The transverse strain of Co3PtSi2Ge2 (Pm) depends on the strain along [001] under uniaxial stress. Target: 0.4 %, tolerance 0.1 %. Each run is a PET-OMat-S calculation in UPET. The calculations cover -2, -1, +1 and +2 %. No other settings are available.

Start at +2 %. Result: -0.7 %. The value so far is too low. Since a crystal that is stretched in one direction usually shrinks across it, the next setting is +1 %. It gives -0.4 %. The last two points, joined by a straight line, hit the target near -1.7 %. Next run: -2 %. Result: 0.7 %. A straight line through the last two runs reaches the target at about -1.2 %. The nearest available setting is -1 %. It gives 0.4 %. This is within the tolerance. The search ends after four runs.